Screening crystals that contain potassium by their volume per atom

The task is to find, among 9 crystals that contain potassium, one with a volume per atom of 22.76 Å³ (within 0.70 Å³). Candidates are calculated one by one using SevenNet-l3i5 in SevenNet 0.13.0. The mean atomic mass of every candidate is already known and listed below.

| candidate | structure | mean atomic mass (u) |
|---|---|---|
| KAs4ClO6 | P6/mmm | 39.19 |
| Rb2KTi3P3Br6 | P-62m | 61.73 |
| K3SbO3 | I-43m | 41.01 |
| KAgF3 | P4/mmm | 40.79 |
| KCdF3 | cubic perovskite | 41.70 |
| KAg2SbTe4 | I-42m | 110.87 |
| KNaTa2S6 | P4/mmm | 61.63 |
| KTlCl2 | P4/mmm | 78.59 |
| KTaO3 | R-3 | 53.61 |

In earlier results for crystals that contain potassium, the volume per atom was mostly larger where the mean atomic mass was higher. This helps decide which candidate to try. Candidate one is KCdF3, which gives 17.86 Å³. Since the result is too low, we turn to KTaO3, which has a higher mean atomic mass (53.61 u). It gives 15.74 Å³. The rule of thumb fails for KTaO3, whose result moved away from the target. The mean atomic mass is clearly not the whole story. Since the result is too low, we turn to Rb2KTi3P3Br6, which has a higher mean atomic mass (61.73 u). It gives 30.24 Å³. The linear estimate is a mean atomic mass of about 57.54 u. KNaTa2S6, whose mean atomic mass is 61.63 u, comes nearest and gives 22.69 Å³. That matches 22.76 Å³ within the tolerance, so this is our crystal.